## A wanted minimum direct gap for HfSi2SnO8 (I-4m2) by adjusting the biaxial strain in the (110) plane

At which biaxial strain in the (110) plane does the minimum direct gap of HfSi2SnO8 (I-4m2) reach 2.954 eV, within 0.020 eV? Runs with LDA in VASP answer this. The crystal structures were relaxed beforehand with PBEsol. Only the settings -2, -1, 0, +1 and +2 % are available for calculation, and no values in between can be run.

The first run, at 0 %, gives 2.842 eV.

That is too low, and one run does not show which way to go, so a second run follows at −1 %. It gives 2.945 eV.

This is within the tolerance. The search is complete after two runs.